Task: which of 11 crystals of four elements has a minimum direct gap of 3.7 eV, within 0.1 eV? We calculate the minimum direct gap with vdW-DF-C09 in SIESTA, one candidate at a time. Earlier calculations give the formation energy of each candidate. The table lists them.

| candidate | formation energy (eV/atom) |
|---|---|
| Sr2ZrHfO6 (P4/mmm) | −3.7328 |
| Mg2HfTiO6 (Fm-3m) | −2.8410 |
| WMoTe2S2 (Cm) | −0.5517 |
| CdMoSnO6 (P312) | −1.8338 |
| Ba2TaBiO6 (R-3) | −2.9522 |
| Ba2SrHf3O9 (Cmmm) | −3.7068 |
| Sr2TiSnO6 (P4/mmm) | −3.0051 |
| MgAl2SiO6 (P-6m2) | −2.7040 |
| LiSbSeO (R3m) | −1.0369 |
| SrTi2SnO6 (P4/mmm) | −3.0772 |
| Ba2TiSnO6 (Fm-3m) | −2.9971 |

Among crystals of four elements, the minimum direct gap is mostly smaller where the formation energy is higher. This is known from earlier results. We choose candidates with it in mind.

We start with Ba2TiSnO6. Its minimum direct gap comes out as 2.7 eV.

The result is too low. Next comes a crystal with a lower formation energy. We take Sr2ZrHfO6 (−3.7328 eV/atom) and get 3.7 eV.

So this crystal is the one we wanted. We stop.